Goal: find which of 12 crystals of space group P4/mmm has a formation energy of -0.273 eV/atom, within 0.020 eV/atom. We calculate the formation energy one candidate at a time with PBE+U in VASP. Known beforehand for all candidates, the mean atomic mass is:

| candidate | mean atomic mass (u) |
|---|---|
| CaLaNi2O5 | 42 |
| Rb3CdNi2F9 | 44 |
| Cs2MnCoF6 | 49 |
| Na3CdNi2F9 | 31 |
| KNaMnF4 | 28 |
| K3Fe2CoF9 | 31 |
| K4NiCuF8 | 31 |
| Eu5Zn3Cd2 | 118 |
| Ba4CrRuO8 | 59 |
| Na2TaVO6 | 37 |
| CsTa3Co2O10 | 60 |
| KBa2V3O10 | 39 |

Within crystals of space group P4/mmm, earlier results show that a higher mean atomic mass mostly means a higher formation energy. The search relies on this rule for these crystals only.

The calculation for Ba4CrRuO8, our first pick, gives -2.596 eV/atom. Since the value is too low, we try Eu5Zn3Cd2, which has a higher mean atomic mass (118 u). Result: -0.274 eV/atom. This crystal fits -0.273 eV/atom, so the search closes after two runs.